At what strain along [0001] under uniaxial stress does the mean nearest-neighbour distance of GaInBP3 (P3m1) reach 2.1942 Å within 0.0008 Å? Runs with AM05 in Quantum ESPRESSO 7.5 settle this. Calculations are available only at -3, -2, -1 and 0 %, so the answer must be chosen from these settings.

The search begins at −2 % with a value of 2.1921 Å.

It is known that stretching a crystal usually moves its atoms apart. The present value is too low, so the search moves to 0 % and obtains 2.2001 Å.

Between −2 % and 0 % the value passes the target, so the search continues at −1 %, which gives 2.1959 Å.

No available setting meets the target. The results for −2 % and −1 %, which are neighbouring settings, bracket 2.1942 Å, but neither lies within the tolerance. The closer is −1 %, with 2.1959 Å, and a straight line between the two results reaches 2.1942 Å at about −1.4 %.

For reference, the runs described above are listed below in the order of execution.

| strain (%) | mean nearest-neighbour distance (Å) |
|---|---|
| −2 | 2.1921 |
| 0 | 2.2001 |
| −1 | 2.1959 |